Search among 11 crystals that contain titanium for one with a density of 9.2 g/cm³, with a tolerance of 0.1 g/cm³. The density of each candidate is calculated in turn, with PBEsol+U in Quantum ESPRESSO 7.5.

Candidates and their known mean atomic mass:

```
candidate	structure	mean atomic mass (u)
HfTiPb2O6	P4mm	73.7
MgTiO3	R3c	24.0
Ba2TiPbO6	P4/mmm	62.6
Sr2HfTiO6	Fm-3m	49.8
Sr2TiMnO6	Fm-3m	37.4
ZrTiO4	Cmmm	33.8
BaTiO3	P4mm	46.6
Ba2TiMnO6	Fm-3m	47.3
Ti3AlN	Pm-3m	36.9
LaTi2TaO8	I-4m2	45.3
TiO2	P4_2/nmc	26.6
```

Guiding the choice: in earlier results for crystals that contain titanium, those with a higher mean atomic mass mostly had a higher density.

Ba2TiPbO6 is calculated first and gives 7.4 g/cm³.

The result lies below the target, so the search moves to a higher mean atomic mass. HfTiPb2O6, at 73.7 u, gives 9.2 g/cm³.

This is the crystal we were looking for, so the search stops here.